The aim is to find the biaxial strain in the (111) plane that gives GaAl3As4 (P-43m) a density of 3.781 g/cm³, to within 0.010 g/cm³. Runs with PBE in VASP 6.6.1 settle the question. Runs are available only at the following settings: 0, +1.5, +3 and +4.5 %.

At 0 %, the starting point, the result is 3.961 g/cm³.

The value so far is too high. Since stretching a crystal usually lowers its density, the next setting to try is +3 %, and it gives 3.785 g/cm³.

This is close enough to 3.781 g/cm³, so no further runs are needed.